The task: find among 13 crystals that contain cadmium one whose formation energy is -0.5433 eV/atom, within 0.0100 eV/atom. I worked through the candidates one at a time with r2SCAN in GPAW 26.7.0. Here is the mean atomic mass of each candidate, known in advance:

```
candidate,mean atomic mass (u)
Cd3PbTe4 (Pm-3m),132
ZnCd7Se8 (P3m1),93
CdPb3Te2Se2 (Cm),143
Zn2CdSe3 (P3m1),80
CdSeO4 (Pmn2_1),43
ZnCd3Te4 (P-43m),114
Mg2Cd2HgTe3Se2 (C2),101
Cd5HgTe3S3 (P3m1),103
MgCdHg2Se4 (Pmm2),107
Cd4HgTe2Se3 (Cm),114
CdHgSeS (Pmm2),106
ZnCd5S6 (Cm),68
Cd3Se2S (I-4m2),88
```

Earlier results offer a useful hint for crystals that contain cadmium. Those with a higher mean atomic mass mostly also have a higher formation energy, so I chose with that in mind. The search opens with Mg2Cd2HgTe3Se2, whose formation energy turns out to be -0.7682 eV/atom. That is too low, so next comes a crystal with a higher mean atomic mass: CdPb3Te2Se2, with 143 u. It gives -0.5502 eV/atom. With this, the search is over: this crystal is the one I was after.